Target: an effective hole mass of 1.28 mₑ, within 0.04 mₑ. The candidates are 17 crystals that contain mercury. Their effective hole mass is calculated one by one with HSE06 in the unnamed code.

Each candidate already has a calculated band gap. The values are as follows.

| candidate | structure | band gap (eV) |
|---|---|---|
| ZnCd2HgSe4 | Cm | 1.13 |
| Cu2HgSiTeSeS2 | Cm | 1.18 |
| Ag2HgSnSe4 | I-42m | 0.43 |
| GaInHgTe4 | I-4 | 1.40 |
| Ca2MgHg3O6 | C2/m | 3.68 |
| Zn3Hg2SeS4 | I-4m2 | 1.25 |
| Cu2HgSiSe2S2 | Fmm2 | 1.36 |
| Cu2HgSiSe4 | I-42m | 1.01 |
| Zn2HgSe3 | P1 | 0.97 |
| Cu2HgSiSeS3 | Cm | 1.46 |
| Cu2HgSiS4 | I-42m | 1.65 |
| GaAgHg2Te4 | I-42m | 0.56 |
| CaMg2Hg3O6 | C2/m | 3.48 |
| Zn2HgTe3 | P1 | 0.67 |
| Hg3PbTe4 | P-43m | 0.40 |
| ZnHg3Se4 | Cm | 0.34 |
| MgHgTe2 | I-42d | 1.58 |

Earlier results cover crystals that contain mercury. In them, a larger effective hole mass usually accompanies a larger band gap. That trend guides which candidate comes next.

The search starts with Cu2HgSiSe2S2. The result is 0.48 mₑ. This lies below the target. The search moves to a larger band gap. The candidate is CaMg2Hg3O6 (3.48 eV), and it gives 1.26 mₑ. That is the crystal looked for. No further candidates are needed.